Searching among crystals that contain vanadium for a given maximum zone-centre phonon frequency without LO shift

We are given 8 crystals that contain vanadium and wish to find one whose maximum zone-centre phonon frequency without LO shift lies within 10.00 cm⁻¹ of 378.15 cm⁻¹. The maximum zone-centre phonon frequency without LO shift is computed for a single candidate at a time, with PET-MAD-S 1.6 in UPET.

The following table lists the bulk modulus of the candidates, as found in earlier calculations.

```
candidate         bulk modulus (GPa)
Hf2VCN2 (P3m1)                227.53
V3W2MoSi3 (I4mm)              199.54
V2PC (P4/mmm)                 220.43
Ti2VWSi8 (C222)               160.41
TiVSi3Ge (C2)                 144.35
TaVSi2 (Pmmm)                 162.29
Ti2Ta2VC5 (R-3m)              236.82
HfTiV2Si4 (Pmmm)              137.41
```

In earlier results for crystals that contain vanadium, those with a higher bulk modulus have mostly had a higher maximum zone-centre phonon frequency without LO shift, so we choose candidates with this in mind.

Starting with TiVSi3Ge, the calculation gives 435.55 cm⁻¹. Too high, so a lower bulk modulus is wanted. We take HfTiV2Si4 (137.41 GPa), which yields 376.35 cm⁻¹. This crystal is therefore the one we wanted, found after two runs.